### Which strain along [100] under uniaxial stress gives the target uniaxial stress in Li5TaO5 (C2/m)

Aim: find the strain along [100] under uniaxial stress at which Li5TaO5 (C2/m) has a uniaxial stress of -1.095 GPa, within 0.200 GPa. Method: optB88-vdW, run in SIESTA. The available settings are -1.6, -0.8, +0.8 and +1.6 %, and no others.

The first run, at +1.6 %, gives 2.256 GPa. So far the result is too high. It is known that more stretching needs more tensile stress. The search therefore moves to +0.8 %, which gives 1.139 GPa.

A straight line through the two latest points meets the target at roughly -0.80 %. Next is -0.8 %, the nearest available, giving -1.177 GPa. This lies close enough to the target of -1.095 GPa, and the search stops after three runs.

For reference, the runs above in the order they were made.

| strain (%) | uniaxial stress (GPa) |
|---|---|
| 1.6 | 2.256 |
| 0.8 | 1.139 |
| -0.8 | -1.177 |